Using PBE in VASP, we go through 12 films with (10-10) faces one by one, looking for a maximum atomic spin moment of 3.46 μB within 0.09 μB. Earlier calculations give the density of states near the Fermi level of each candidate, listed below.

| candidate | crystal structure | film | DOS within 0.2 eV of the Fermi level (states/eV per atom) |
|---|---|---|---|
| FePd(10-10) | R-3m | 5.5 Å | 0.95 |
| Ni(10-10) | hcp | 6.5 Å | 2.01 |
| Mn3CdTe4(10-10) | P-3m1 | 7.3 Å | 0.59 |
| FeSe(10-10) | wurtzite | 13.5 Å | 1.12 |
| Co3Mo(10-10) | P6_3/mmc | 13.3 Å | 0.84 |
| Al2Co(10-10) | P-3m1 | 7.1 Å | 0.76 |
| Fe3Si2Pb(10-10) | – | 7 Å, Pb at the surface | 0.99 |
| Cr3Ge3Te4S2(10-10) | – | 11 Å, S at the surface | 0.35 |
| Fe2Ni(10-10) | P-3m1 | 7.0 Å | 0.93 |
| MnBi(10-10) | NiAs type | 14.9 Å | 0.47 |
| TiCrS2(10-10) | P-3m1 | 11.7 Å | 0.63 |
| NbMnAs2(10-10) | P-3m1 | 6.2 Å | 0.58 |

For films with (10-10) faces, earlier calculations suggest that the density of states near the Fermi level and the maximum atomic spin moment tend to move in opposite directions: a higher density of states near the Fermi level mostly means a smaller maximum atomic spin moment. That guides which candidate to try. We start with Cr3Ge3Te4S2(10-10), which gives a maximum atomic spin moment of 3.69 μB. Being too high, this points towards a higher density of states near the Fermi level. The candidate MnBi(10-10), with a density of states near the Fermi level of 0.47 states/eV per atom, gives 3.65 μB. The linear estimate from the last two results is a density of states near the Fermi level of about 1.04 states/eV per atom. We take Fe3Si2Pb(10-10), at 0.99 states/eV per atom the nearest one left, and get 1.85 μB. Following a straight line through the two latest results, we aim for a density of states near the Fermi level of about 0.52 states/eV per atom. That points to NbMnAs2(10-10) (0.58 states/eV per atom), which gives 3.33 μB. We are closing this search with no hit. Judging by the results so far and the rule we searched by, the density of states near the Fermi level of the wanted crystal should lie between 0.47 states/eV per atom and 0.58 states/eV per atom. None of the untried candidates has a density of states near the Fermi level in that interval. The closest was NbMnAs2(10-10), with 3.33 μB.